For SiGe2SnO8 (Imm2), the pressure giving a volume per atom of 9.414 Å³ (within 0.030 Å³) is determined by LDA calculations in GPAW. Calculations are available only at 0, 4, 8 and 12 GPa.

The first run, at 12 GPa, gives 9.079 Å³. The result so far is too low. The search continues on the side indicated by the fact that pressure lowers the volume per atom, with 8 GPa giving 9.200 Å³. By linear estimate from the last two runs, the target lies at about 0.9 GPa. The run at 0 GPa, the nearest setting available, gives 9.475 Å³. The target lies between the results at 0 GPa and 8 GPa, so 4 GPa is tried next. It gives 9.331 Å³. Settings 0 GPa and 4 GPa are neighbours, and their results lie on either side of the target, 9.414 Å³. Neither is within tolerance, so no setting qualifies. The closest result is 9.475 Å³, for 0 GPa, and a straight line between the two reaches the target at about 1.7 GPa.